Which of 13 films that contain gallium has an ionisation energy of 5.34 eV, within 0.03 eV? The ionisation energy is calculated for one candidate at a time with PBEsol in GPAW.

The table below lists the band gap of the candidates, as obtained in earlier calculations.

```
candidate,crystal structure,film,band gap (eV)
Ga5AsP4(010),Cm,3.9 Å,1.8
AlGa3Sb4(010),Cm,8.7 Å,0.6
GaSb(11-20),wurtzite,4.3 Å,1.3
GaAlAs2(110),Pmn2_1,10.8 Å,1.0
AlGaInAs3(11-20),P3m1,6.2 Å,0.3
Al2GaIn2As5(010),Cm,6.2 Å,0.3
GaIn2BiSb2(010),Imm2,4.6 Å,0.6
GaP(110),zinc blende,13.5 Å,0.9
Sc2GaInO6(10-10),P-3m1,11.7 Å,2.0
Ga5InAs6(010),Cm,12.2 Å,0.8
Li2Ga2Se3S(010),Cm,5.9 Å,1.5
AlGa4As5(11-20),R3m,8.1 Å,0.9
AlGaAg2As2I2(100),C2,15.3 Å,0.6
```

For films that contain gallium, earlier results indicate that the ionisation energy is mostly higher when the band gap is larger. The search makes use of this.

1. Starting with Ga5InAs6(010), we obtain an ionisation energy of 4.94 eV.
2. With the result below the target, we continue with Li2Ga2Se3S(010), whose band gap is larger at 1.5 eV. It gives 5.80 eV.
3. The last two results define a straight line that reaches the target at a band gap of about 1.1 eV. The nearest candidate still available is GaAlAs2(110), with 1.0 eV, and its result is 4.95 eV.
4. From the last two results, a linear estimate suggests a band gap of about 1.2 eV. We therefore calculate GaSb(11-20), whose band gap of 1.3 eV is the closest left, and obtain 5.13 eV.

The search ends here without a match for the target of 5.34 eV. The results obtained so far, read alongside the guiding rule, indicate that the wanted crystal should have a band gap between 1.3 eV and 1.5 eV. No candidate that remains untried has a band gap in this interval. Of the crystals computed, GaSb(11-20) came closest, with a value of 5.13 eV.